To find where the density of Sr2HfTiO6 (P4/mmm) equals 6.441 g/cm³ within 0.010 g/cm³, we vary the pressure and calculate each setting with PBE in VASP 6.6.1. We compute this quantity only at 0, 1.5, 3, 4.5 and 6 GPa.

Starting at 0 GPa, we obtain a value of 6.230 g/cm³. With the current value too low, we turn to 1.5 GPa, because pressure raises the density. This run yields 6.286 g/cm³. A straight line through the last two runs reaches the target at about 5.7 GPa. The nearest available setting, 6 GPa, gives 6.445 g/cm³. With this value inside the tolerance around the target of 6.441 g/cm³, the search concludes.